Finding the biaxial strain in the (0001) plane that gives Al3GaO6 (R3) a chosen minimum direct gap

What biaxial strain in the (0001) plane brings the minimum direct gap of Al3GaO6 (R3) to 5.41 eV? We accept anything within 0.03 eV and find it with LDA calculations in VASP 6.6.1. The settings we can run are -1.5, -0.75, 0, +0.75 and +1.5 %, and those are the only ones available to us.

At +0.75 %, our first calculation comes out at 4.98 eV. Too low so far, and one run doesn't tell us the direction. We try 0 % next and get 5.18 eV. If we draw a straight line through the last two points, it hits the target near −0.86 %. So we run at −0.75 %, the closest available setting, and get 5.29 eV. Putting a straight line through the last two results puts the target at roughly −1.57 %. The closest setting is −1.5 %, and there we get 5.39 eV. This is close enough to 5.41 eV, and we can stop after four runs.